For Y2TaAsO8 (Cm), the biaxial strain in the (100) plane is to be found at which the band gap equals 2.696 eV within 0.020 eV. Runs are made with PBE in the unnamed plane-wave code. Only the settings -3, -2, -1 and 0 % can be used for runs.

The initial run is carried out at -2 % and gives 2.804 eV.

As the result is too high and a single run does not indicate the direction, a second calculation is performed at -3 %, yielding 2.922 eV.

The last two runs, joined by a straight line, put the target at roughly -1.1 %. The run is made at -1 %, the nearest available setting, and gives 2.685 eV.

Agreement with the target within the tolerance is reached, and the search is closed, three runs having been made.